## Finding the number of layers that gives GaSe (P-6m2) a wanted electron affinity

Here we search for the number of layers that gives GaSe (P-6m2) an electron affinity of 4.075 eV, within 0.009 eV, using PBE+D3(BJ) in VASP 6.6.1. Keep in mind that runs can be done at 1, 2, 3 and 4 layers and nowhere in between.

The first run, at 4 layers, gives 4.100 eV.

The first result, taken at an end of the range, was too high. That leaves settings on one side only, so we go on with 3 layers, which yields 4.077 eV.

The result is within the tolerance, so no more runs are needed. The search took two runs.